# Selecting from films that contain platinum a crystal with a wanted surface energy

Exercise: which of 10 films that contain platinum has a surface energy of 2.14 J/m², within 0.04 J/m²? The surface energy is calculated with MEAM in LAMMPS, one candidate at a time.

From earlier calculations, the candidates have the following values of mean nearest-neighbour distance.

| candidate | crystal structure | film | mean nearest-neighbour distance (Å) |
|---|---|---|---|
| VPt2(010) | Immm | 5.7 Å | 2.67 |
| NiPt(11-20) | R-3m | 5.4 Å | 2.50 |
| Ni3Pt(111) | Cu3Au type | 8.3 Å | 2.53 |
| Al3Pt2(10-10) | P-3m1 | 10.9 Å | 2.54 |
| Cu3Pt(010) | C2/m | 6.8 Å | 2.50 |
| Cu4Pt(10-11) | R-3m | 6.8 Å | 2.50 |
| TiPt(100) | Pmma | 9.1 Å | 2.77 |
| Fe3Pt(111) | Cu3Au type | 8.5 Å | 2.57 |
| PtMo(001) | Pmma | 19.6 Å | 2.72 |
| CoPt3(111) | Cu3Au type | 11.1 Å | 2.68 |

Earlier results for films that contain platinum show that a larger mean nearest-neighbour distance mostly goes with a higher surface energy. This guides the choice.

Candidate 1 is CoPt3(111), which gives 1.86 J/m². This is too low, so a crystal with a larger mean nearest-neighbour distance comes next: TiPt(100), with a mean nearest-neighbour distance of 2.77 Å. It gives 2.51 J/m². A linear estimate places the target at about 2.72 Å in mean nearest-neighbour distance. Of the remaining crystals, PtMo(001) (2.72 Å) is nearest. Result: 2.15 J/m². This crystal meets the tolerance and ends the search.